At which pressure does the volume per atom of MgZnO2 (P3m1) come to 11.82 Å³, within 0.04 Å³? Calculations with MACE-MPA-0 in MACE 0.3.16 give the answer. Keep in mind that runs exist for 0, 2.5, 5 and 10 GPa only.

A first calculation at 0 GPa yields 12.26 Å³. At this point the result is too high. It is known that pressure lowers the volume per atom. The search therefore continues with 2.5 GPa, and the value becomes 12.03 Å³. The last two runs, joined by a straight line, point to about 4.8 GPa. The nearest available setting is 5 GPa. It gives 11.82 Å³. The result lies within the tolerance, and no further runs are needed.